Target: a minimum direct gap of 1.79 eV for GaP (zinc blende), within 0.02 eV. Setting to vary: biaxial strain in the (001) plane. Each value is calculated with PBEsol in Quantum ESPRESSO. The setting is limited to a fixed set. It can take -2.4, -1.2, 0, +1.2 and +2.4 %, and nothing in between.

We start at −1.2 %. The result is 1.86 eV. The value is too high. We do not yet know the direction, so we try +1.2 %. This gives 1.61 eV. Draw a straight line through the last two points. It hits the target near −0.5 %. The next run is at 0 % and gives 1.80 eV. This is within the tolerance. The search ends after three runs.